At which share of Zn replaced by Mg does the band gap of Zn2TeSe (I-42d) come to 2.221 eV, within 0.080 eV? Calculations with r2SCAN in the unnamed plane-wave code answer this. Runs are available only at the following settings: 0, 25, 50, 75 and 100 %.

At 25 %, the starting point, the result is 1.986 eV. The value is below the target, and a single run cannot tell the direction. A second run at 75 % gives 2.638 eV. A straight line through the last two runs reaches the target at about 43 %. The nearest available setting is 50 %, which gives 2.372 eV. No setting meets the tolerance. The target of 2.221 eV lies between the results for 25 % and 50 %, but neither is close enough. The closest is 50 %, with 2.372 eV. A straight line between the two results reaches 2.221 eV at about 40 %.

All runs from this section are collected below, in the order in which they were made.

```
share replaced (%)  band gap (eV)
25                          1.986
75                          2.638
50                          2.372
```